Which biaxial strain in the (0001) plane brings the mean nearest-neighbour distance of ZrSe2 (R-3m) to 2.7075 Å, give or take 0.0010 Å? The calculations below, done with rev-vdW-DF2 in VASP, settle it. The available runs are at -1.5, -0.75, 0, +0.75 and +1.5 %, and computing at any other setting was not possible.

I began at 0 % and got 2.6968 Å. The value so far is too low. Since stretching a crystal usually moves its atoms apart, the next setting to try is +0.75 %, which gave 2.7024 Å. A straight line through the last two runs reaches the target at about +1.43 %. The nearest available setting is +1.5 %, which gives 2.7081 Å. That matches 2.7075 Å within tolerance, so the search is done.